## Target volume per atom for FeCoNi2 (Pmmm): search over biaxial strain in the (001) plane

The biaxial strain in the (001) plane is sought at which FeCoNi2 (Pmmm) has a volume per atom of 10.965 Å³, to within 0.020 Å³. The volume per atom is calculated with EAM using LAMMPS 22 Jul 2025. Calculations are available only at the following settings: -3, -2, -1 and 0 %.

The first run, at 0 %, gives 11.115 Å³.

It is known that stretching a crystal usually gives it more volume. As the value was too high, the search moved to -1 %, and the result was 10.971 Å³.

The deviation from the target is within the tolerance. The search therefore ends.